Which share of Cd replaced by Mg brings the effective hole mass of Cd3Se2S (Cmc2_1) to 0.71 mₑ, within 0.02 mₑ, can be answered with GLLB-SC calculations in GPAW 26.7.0, and that is what was done here. Before these calculations, all structures had been relaxed with r2SCAN. We can run the calculation at 0, 33.3, 66.7, 83.3 and 100 % and at no other setting.

The search begins at 0 %, which gives 0.31 mₑ. The first run used the setting at the very end of the range, and its result was too low, so the search continued with the settings on the only side left, beginning with 33.3 %. It gave 0.50 mₑ.

Drawing a straight line through the two most recent points puts the target near 70 %, so the next run is at 66.7 %, the closest setting available, and it yields 0.65 mₑ. A linear estimate from the last two results points to roughly 80 %. Running at 83.3 %, the nearest setting to that, gives 0.71 mₑ. That meets the target within the tolerance, so we can stop here.